### Search among crystals of three elements for a specified band gap

The task is to find, among 14 crystals of three elements, one whose band gap equals 3.487 eV within 0.200 eV. Each candidate is calculated in turn with GPAW at the HSE06@PBE level. Prior to these calculations, all structures were relaxed using PBEsol.

Known values of the mean atomic mass are given for all candidates in the following table.

| candidate | structure | mean atomic mass (u) |
|---|---|---|
| AlAgO2 | P6_3/mmc | 41.71 |
| Mg2SO | P4/mmm | 24.17 |
| KSbS2 | C2/c | 56.24 |
| Si3CO8 | P3m1 | 18.69 |
| K2SnSe3 | P-1 | 72.30 |
| CaSO4 | I4_1/a | 22.69 |
| Mg4Zn3O7 | C2/m | 28.95 |
| Hf3SiO8 | P2/m | 57.63 |
| Ga3AsP2 | I-4m2 | 57.67 |
| Mg3Zn5O8 | Pm | 32.99 |
| MgZn3O4 | Pmm2 | 35.56 |
| Na2HF | P4/mmm | 16.50 |
| AgAuO | Cmme | 106.95 |
| Li2BrCl | P4/mmm | 32.31 |

The choice is guided by earlier results for crystals of three elements, in which the band gap is mostly smaller where the mean atomic mass is higher. The first crystal calculated is Mg4Zn3O7, with a band gap of 4.203 eV. Too high a value calls for a higher mean atomic mass, and MgZn3O4, with 35.56 u, is calculated next, yielding 3.002 eV. A straight line through the last two results puts the target at a mean atomic mass of about 32.89 u. Of the remaining candidates, Mg3Zn5O8 comes nearest (32.99 u) and gives 3.402 eV. This is the crystal that was sought, and the search ends after three runs.